The biaxial strain in the (010) plane at which the mean nearest-neighbour distance of Si2N2O (Cmc2_1) reaches 1.685 Å within 0.001 Å is sought. It is determined by PBEsol calculations with VASP 6.6.1. Runs are restricted to 0, +1.2, +2.4 and +3.6 %, and no other settings can be used.

A first run is made at 0 %, giving 1.671 Å. It is known that stretching a crystal usually moves its atoms apart. With the current value too low, +2.4 % was therefore chosen next, and 1.685 Å was obtained. This result lies within the tolerance of the target value, so no further runs were made.